## Search among crystals of space group Amm2 for a target effective electron mass

The question is which of 15 crystals of space group Amm2 has an effective electron mass equal to 0.380 mₑ to within 0.040 mₑ. Candidates are calculated one after another with LDA, using SIESTA 5.4.2.

The band gap of each candidate, known from earlier calculations, is listed below.

```json
[
  {"candidate": "MgZr4ZnO10", "band gap (eV)": 4.178},
  {"candidate": "BaCaZr2O6", "band gap (eV)": 3.259},
  {"candidate": "Mg7ZnTe2Se6", "band gap (eV)": 1.817},
  {"candidate": "Zr3TiO8", "band gap (eV)": 2.697},
  {"candidate": "Al4AsP3", "band gap (eV)": 1.175},
  {"candidate": "Mg7PbTe2Se6", "band gap (eV)": 1.853},
  {"candidate": "SrCaTi2O6", "band gap (eV)": 1.943},
  {"candidate": "Zn4Te2SeS", "band gap (eV)": 1.077},
  {"candidate": "Na3TaNb2O9", "band gap (eV)": 1.871},
  {"candidate": "GePN3", "band gap (eV)": 0.381},
  {"candidate": "Al4As3P", "band gap (eV)": 1.215},
  {"candidate": "Cd2Pb2TeSeS2", "band gap (eV)": 0.570},
  {"candidate": "Nb2SbO7F", "band gap (eV)": 0.615},
  {"candidate": "CaZn3O4", "band gap (eV)": 1.384},
  {"candidate": "Zn4Te3Se", "band gap (eV)": 0.869}
]
```

Selection rule, valid for crystals of space group Amm2: a larger band gap mostly indicates a larger effective electron mass, according to earlier results. Run 1, SrCaTi2O6: 0.551 mₑ. To lower the result, CaZn3O4 is chosen, whose band gap is smaller (1.384 eV). Its value is 0.245 mₑ. A straight line through the last two results puts the target at a band gap of about 1.631 eV. Of the remaining candidates, Mg7ZnTe2Se6 (1.817 eV) comes nearest. It gives 0.173 mₑ. The result for Mg7ZnTe2Se6 moved away from the target, contrary to the rule of thumb. Band gap therefore does not determine the outcome alone. The search continues. Since the value falls short of the target, the search moves to a larger band gap. Na3TaNb2O9, at 1.871 eV, gives 0.418 mₑ. The result agrees with the target of 0.380 mₑ within the tolerance. This crystal is therefore the one sought, found after four runs.